### Picking one of the crystals of space group I-4 by its band gap

The task is to find, among 12 crystals of space group I-4, a crystal whose band gap is 3.571 eV to within 0.100 eV. Each candidate is calculated in turn with r2SCAN, using VASP 6.6.1.

Earlier calculations already give the formation energy for each candidate, as listed in the following table.

| candidate | formation energy (eV/atom) |
|---|---|
| MgBeSi2As4 | -0.32 |
| Ag2HgI4 | -0.47 |
| CdCu2GeSe4 | -0.41 |
| BeCuSn2As4 | -0.13 |
| ZrHfTiSiO8 | -3.51 |
| HfGe5Pb4 | 0.28 |
| GeSnO4 | -1.61 |
| ZnAu2GeTe4 | -0.16 |
| WMoPb2O8 | -2.05 |
| In4SeC2S | 0.01 |
| ZrHf2TiO8 | -3.72 |
| Cd2SiSnP4 | -0.22 |

We can guide the search with a trend seen in earlier results for crystals of space group I-4: where the formation energy is higher, the band gap is mostly smaller. Our first choice is WMoPb2O8. Its band gap is 3.160 eV. Because the value is below the target, we look for a lower formation energy and take ZrHfTiSiO8 (-3.51 eV/atom). Its result is 3.530 eV. With this result the search is over, because this crystal is the one being sought.